For 12 crystals that contain germanium, a formation energy of −1.349 eV/atom is sought, within 0.090 eV/atom. One candidate at a time is calculated, using SevenNet-0 in SevenNet.

Earlier calculations give the following values of mean nearest-neighbour distance for the candidates.

```
candidate   structure  mean nearest-neighbour distance (Å)
Sr2MgGe2O7    P-42_1m                               1.9195
Co3IrSi3Ge         Pm                               2.3321
Zn4GeO5           R3m                               2.0095
GeBi2Te3S        Imm2                               2.8387
LaNi2SiGe        I4mm                               2.5151
ZrGe2O6         P-31m                               1.9367
ZrSiGe2O8        C2/m                               1.8700
SiGe2PbO8        P3m1                               1.7122
Ge5Sn3             R3                               2.6033
ZrSi2GeO8        C2/m                               1.8355
Ba6SiGeI4        Fdd2                               3.3965
ZrTiSiGe         Pmm2                               2.6898
```

For crystals that contain germanium, earlier results indicate that mean nearest-neighbour distance and formation energy mostly rise together. The candidates are chosen with this in mind.

The search begins with ZrGe2O6. It gives −2.229 eV/atom. The result is too low. A larger mean nearest-neighbour distance is therefore sought. LaNi2SiGe is chosen (2.5151 Å), and it gives −0.764 eV/atom. A linear estimate points to a mean nearest-neighbour distance of about 2.2841 Å. Among the remaining crystals, Co3IrSi3Ge is closest (2.3321 Å). For it, −0.517 eV/atom is found. The result for Co3IrSi3Ge does not follow the rule of thumb. It is further from the target. More than the mean nearest-neighbour distance must matter. The search continues. Because the result lies above the target, the choice falls on a crystal with a smaller mean nearest-neighbour distance, namely Zn4GeO5 (2.0095 Å). The calculated value is −1.314 eV/atom. This crystal is accordingly the one looked for, and no further crystals are examined.